**A target substitution energy among gallium-doped crystals**

We searched 12 gallium-doped crystals for a substitution energy of 1.093 eV (tolerance 0.080 eV), calculating one candidate after another with PET-MAD-S 1.6+D3(BJ) in UPET. From earlier calculations, the candidates have the following distances to the site's neighbours:

| candidate | crystal structure | defect | mean distance to neighbours (Å) |
|---|---|---|---|
| MgCd4Te2Se3 | Cm | Ga-doped, cell of 30 atoms | 2.514 |
| MgGeAs2 | I-42d | Ga-doped, cell of 32 atoms | 2.436 |
| HfTiSi2C4 | P3m1 | Ga-doped, cell of 32 atoms | 2.055 |
| Ba2TiSnO6 | Fm-3m | Ga-doped, cell of 40 atoms | 2.050 |
| Si5GeN8 | I-4 | Ga-doped, cell of 28 atoms | 1.893 |
| Al2PN | P3m1 | Ga-doped, cell of 36 atoms | 2.119 |
| Cd2SeS | P3m1 | Ga-doped, cell of 32 atoms | 2.420 |
| Zn3Cd3TeS5 | P3m1 | Ga-doped, cell of 36 atoms | 2.377 |
| InP | zinc blende | Ga-doped, cell of 32 atoms | 2.386 |
| MgZnO2 | Amm2 | Ga-doped, cell of 24 atoms | 2.040 |
| Al2CdSe4 | I-4 | Ga-doped, cell of 35 atoms | 2.413 |
| CdHg3Te4 | Pmm2 | Ga-doped, cell of 32 atoms | 2.671 |

For gallium-doped crystals, earlier results show that a larger distance to the site's neighbours mostly goes with a lower substitution energy. The choice of candidate follows this.

1. For Ga-doped MgCd4Te2Se3, the first candidate, the substitution energy is 0.664 eV.
2. Below the target, hence a smaller distance to the site's neighbours: Ga-doped Cd2SeS, with 2.420 Å, gives 0.217 eV.
3. The result for Ga-doped Cd2SeS moved away from the target, against the rule of thumb, so the distance to the site's neighbours is not all that counts. The search continues. Since the value falls short, we chose Ga-doped Al2PN, with a smaller distance to the site's neighbours of 2.119 Å, and obtained 1.211 eV.
4. The value is too high, so the next candidate, Ga-doped Zn3Cd3TeS5, has a larger distance to the site's neighbours (2.377 Å). It yields 1.129 eV.

This crystal matches the target of 1.093 eV, and the search stops.